The task is to identify which of 11 crystals of space group I-4m2 that contain antimony has a basal-plane lattice thermal conductivity at 300 K within 0.90 W/(m K) of 11.21 W/(m K), calculating the basal-plane lattice thermal conductivity at 300 K with PET-OMat-S in UPET 0.3.1 for one candidate at a time.

Earlier calculations already provide the transverse speed of sound for each candidate. These values are:

```
candidate    transverse speed of sound (km/s)
AlGa2In2Sb5                               2.1
AlGa2Sb3                                  2.5
In3SbP2                                   2.2
GaIn2Sb3                                  1.9
Al2InSb2As                                2.4
AlIn2Sb2P                                 2.3
Al3Sb2As                                  2.8
Ga5In3Sb8                                 2.0
AlGa2Sb2P                                 2.7
AlGa2SbP2                                 3.0
GaB2SbAs2                                 3.4
```

Within crystals of space group I-4m2 that contain antimony, earlier results link a higher transverse speed of sound to a higher basal-plane lattice thermal conductivity at 300 K in most cases. Candidates are chosen with this in mind. The first candidate is AlGa2Sb2P, with a basal-plane lattice thermal conductivity at 300 K of 18.88 W/(m K). That is too high, so a crystal with a lower transverse speed of sound comes next: Al2InSb2As, with a transverse speed of sound of 2.4 km/s. It gives 12.26 W/(m K). Too high. Next is AlIn2Sb2P, whose transverse speed of sound is lower at 2.3 km/s. Result: 16.13 W/(m K). The result for AlIn2Sb2P departs from the expected trend, which shows that the transverse speed of sound is only a rough guide. The search proceeds. Since the value is above the target, the next candidate has a lower transverse speed of sound: AlGa2In2Sb5 at 2.1 km/s, giving 10.96 W/(m K). The search therefore ends: this is the crystal sought.